Using VASP 6.6.1 with PBEsol, we search for the strain along [001] under uniaxial stress at which the uniaxial stress of GaP (zinc blende) equals 1.466 GPa within 0.200 GPa. Calculations can only be run at the following settings: -1.6, -0.8, +0.8 and +1.6 %.

Starting at −0.8 %, we obtain −0.776 GPa. The current value is too low, and more stretching needs more tensile stress. This points towards +1.6 %, where the result is 1.604 GPa. This is within the tolerance, so the search stops here.